Looking among crystals of space group P-6m2 for one with a given density

Among 12 crystals of space group P-6m2, I looked for one with a density of 4.4 g/cm³ (within 0.2 g/cm³), calculating the candidates one after another with SevenNet-l3i5 in SevenNet.

Each candidate comes with a known mean atomic mass, listed here.

| candidate | mean atomic mass (u) |
|---|---|
| FeCo7 | 58.55 |
| NbReB4 | 53.73 |
| MgNi4Si | 47.86 |
| EuAl9NiPd | 46.66 |
| Hf2Ta3NbN6 | 89.73 |
| AlGaIn2S6 | 51.87 |
| Ni2SnBi | 111.27 |
| Ti2PBr | 51.65 |
| Hg3AsP | 141.53 |
| Al3Cu5 | 49.83 |
| Y4Sb2S3 | 77.26 |
| VMnFe4 | 54.88 |

In earlier results for crystals of space group P-6m2, those with a higher mean atomic mass have mostly had a higher density as well, and this guides the choice here. Hf2Ta3NbN6 was calculated first and gives a density of 13.4 g/cm³. As the result lies above the target, the search continues with EuAl9NiPd, where the mean atomic mass is lower at 46.66 u, and obtains 4.3 g/cm³. The calculation for EuAl9NiPd gives 4.3 g/cm³, which satisfies the target, and the search ends after two runs.